### Which of the crystals of space group P-62m has the bulk modulus we are after?

We are looking for a crystal with a bulk modulus of 307.9 GPa, within 10.0 GPa, among 14 crystals of space group P-62m. The bulk modulus of each candidate is calculated with PBE in the unnamed plane-wave code, one by one. The mean nearest-neighbour distance of every candidate is known from previous calculations. Here they are:

```
candidate    mean nearest-neighbour distance (Å)
ZrTa2N3                                    2.156
Ta2WN3                                     2.063
ZrHf5N6                                    2.271
ZrHf2Ta3N6                                 2.224
Ni6Sn2P                                    2.343
PdPtSi                                     2.458
Mg6Si2B                                    2.638
CaZrAg2Pb2                                 2.963
MgAgP                                      2.637
Zr12MnNiTe4                                2.812
LaMgGa                                     3.032
TaNb5N6                                    2.230
K4GeCS6                                    2.371
MgCuP                                      2.496
```

The choice is guided by a pattern seen earlier in crystals of space group P-62m. Those whose mean nearest-neighbour distance is larger mostly have a lower bulk modulus.

The first candidate is LaMgGa, with a bulk modulus of 49.6 GPa.

That is too low, so the next pick has a smaller mean nearest-neighbour distance: Ni6Sn2P, at 2.343 Å. It gives 142.9 GPa.

Since the value falls short, we look for a smaller mean nearest-neighbour distance and choose Ta2WN3, with 2.063 Å. Its result is 314.1 GPa.

That matches the target of 307.9 GPa, so this crystal is the one the search was after.